### A crystal with the target longitudinal speed of sound among crystals of space group Immm

I looked for a crystal among 15 crystals of space group Immm whose longitudinal speed of sound is 4.9 km/s, allowing 0.3 km/s either way, using PBEsol in VASP on one candidate at a time.

I already have the mean atomic mass for all candidates, as follows.

| candidate | mean atomic mass (u) |
|---|---|
| Na2LiF3 | 18.3 |
| K2PdO2 | 43.3 |
| Ba2CuO3 | 64.4 |
| Ca2AgPd2 | 80.2 |
| InTe | 121.2 |
| W3GeO8 | 62.7 |
| Ba5Se4S | 103.5 |
| Sc2AlN3 | 26.5 |
| Sc3Al2N5 | 25.9 |
| Cu2Pt | 107.4 |
| AgW3 | 164.8 |
| HfTi2N3 | 52.7 |
| ScIn2N3 | 52.8 |
| Hf3GeO8 | 61.3 |
| Si3GeO8 | 23.7 |

For crystals of space group Immm, earlier results suggest that the longitudinal speed of sound is mostly lower when the mean atomic mass is higher. I pick the next candidate with this in mind.

My first calculation is for Si3GeO8. The result is 10.5 km/s. The result is too high. Next is Cu2Pt, whose mean atomic mass is higher at 107.4 u, and it gives 4.5 km/s. Drawing a straight line through the two most recent results, the target corresponds to a mean atomic mass of roughly 101.8 u. Of the candidates left, Ba5Se4S (103.5 u) is nearest, and its result is 3.8 km/s. The result for Ba5Se4S moved away from the target, against the rule of thumb, so the mean atomic mass is not all that counts. I continue the search. To bring the value up I go to a lower mean atomic mass: Ca2AgPd2 at 80.2 u gives 4.1 km/s. That is too low, so I take a crystal with a lower mean atomic mass: Ba2CuO3, with 64.4 u. It gives 4.8 km/s. I stopped here, since this crystal fits the target of 4.9 km/s.